Number of layers as a control on the minimum direct gap of InS (P6_3/mmc)

This section traces a search for the number of layers at which the minimum direct gap of InS (P6_3/mmc) equals 1.086 eV, within 0.040 eV, based on PBE+D3(BJ) calculations performed in Quantum ESPRESSO. It should be kept in mind that the calculations were restricted to 1, 2, 3 and 4 layers.

We begin at 3 layers, where the calculation yields 1.235 eV. As the result is too high and the direction of change is not yet known, a second calculation at 4 layers follows, giving 1.109 eV. With the result now inside the tolerance, the search ends. It required two runs in all.